# Which crystal fits? A target maximum zone-centre phonon frequency without LO shift among crystals of space group P-4m2 that contain oxygen

Which of 8 crystals of space group P-4m2 that contain oxygen has a maximum zone-centre phonon frequency without LO shift of 658 cm⁻¹, within 1 cm⁻¹? We calculate the maximum zone-centre phonon frequency without LO shift for one candidate at a time. Each run uses PBE in CP2K. Previous calculations provide the mean nearest-neighbour distance for all candidates. They are listed in the following table.

```
candidate  mean nearest-neighbour distance (Å)
YTaO4                                     2.10
ScTaO4                                    2.01
ZrHf3O8                                   2.06
HfGeO4                                    1.96
TaInO4                                    2.03
HfSnO4                                    2.05
LaTaO4                                    2.16
ScNbO4                                    2.02
```

For crystals of space group P-4m2 that contain oxygen, earlier results link two properties. A larger mean nearest-neighbour distance mostly comes with a lower maximum zone-centre phonon frequency without LO shift. We pick candidates with this in mind.

ScTaO4 is calculated first. Its maximum zone-centre phonon frequency without LO shift is 670 cm⁻¹.

The result is above the target. The next candidate should have a larger mean nearest-neighbour distance. We take HfSnO4, whose mean nearest-neighbour distance is 2.05 Å. It gives 649 cm⁻¹.

By a straight line through the last two results, we need a mean nearest-neighbour distance of about 2.03 Å. TaInO4 has 2.03 Å, the nearest value left. Its result is 658 cm⁻¹.

This is the crystal we were looking for. The search stops here.